Using SevenNet-l3i5 calculations in SevenNet 0.13.0, one crystal at a time, we look among 14 crystals of space group I4/mmm for a mean nearest-neighbour distance of 2.44 Å, within 0.04 Å.

For each candidate we already know the mean atomic mass, as shown in the following table.

```
candidate  mean atomic mass (u)
La4Pd3O10                 60.88
NaCuO                     34.18
CaMnPb2                  127.35
Ba4As2O                  102.17
ZrGa3                     75.10
Na2Ta2S5O                 58.42
Ga2BC2                    34.86
CrN                       33.00
FeCo2Ni                   58.10
Cs2RbBr3                  98.50
Sr4P2O                    61.20
ZrCo2Si2                  53.05
Hf2Cu                    140.18
Ca4CI4                    75.55
```

The search is guided by a trend seen in earlier results for crystals of space group I4/mmm. In these, the ones with a higher mean atomic mass mostly have a larger mean nearest-neighbour distance as well. The search opens with ZrCo2Si2, whose mean nearest-neighbour distance is 2.38 Å. Since the result is too low, we choose FeCo2Ni, whose mean atomic mass of 58.10 u is higher. The calculation gives 2.45 Å. With this result the search ends, since the crystal matches the target of 2.44 Å.